The strain along [010] under uniaxial stress at which Cu3Sn (Pmmn) attains a uniaxial stress of 1.15 GPa, within 0.20 GPa, is sought through calculations with r2SCAN in VASP. The computed data cover only the settings -2.4, -1.2, +1.2 and +2.4 %.

The first run, at -1.2 %, gives -1.08 GPa.

With the current value too low, the search moves to +1.2 %, because more stretching needs more tensile stress. This setting gives 1.10 GPa. As this lies within the tolerance, no further runs are needed. The search took two runs.